### Screening crystals that contain silicon by band gap

Of 11 crystals that contain silicon, one is sought whose band gap is 1.6 eV, within 0.1 eV. Runs use LAK in VASP, one candidate after another. Geometries come from an earlier relaxation with PBEsol.

The candidates, with their known mean atomic mass:

| candidate | structure | mean atomic mass (u) |
|---|---|---|
| Si5SnC6 | Pm | 28 |
| Co2Ni2RuSi10 | I4mm | 41 |
| Hf3VSi4Ge4 | C222 | 82 |
| Si7SnC8 | P3m1 | 26 |
| SiC | P6_3mc | 20 |
| Si2Sn | Cm | 58 |
| Ni3PtSi4 | Pm | 60 |
| TiSiC2 | Cm | 25 |
| Si6GeSnO16 | C2 | 26 |
| Co2PdSi6 | Immm | 44 |
| SiSn3 | I-42d | 96 |

Earlier results for crystals that contain silicon show that those with a higher mean atomic mass mostly have a smaller band gap. This guides the choice here, though the rule is drawn from crystals that contain silicon only.

Starting with Co2Ni2RuSi10, the result is 0.0 eV. Since the value is too low, SiC is chosen for its lower mean atomic mass of 20 u. Its result is 2.8 eV. Linear estimate from the last two results: a mean atomic mass of about 29 u. The closest remaining candidate is Si5SnC6, at 28 u. It gives 1.6 eV. This is the crystal in question, and the search ends.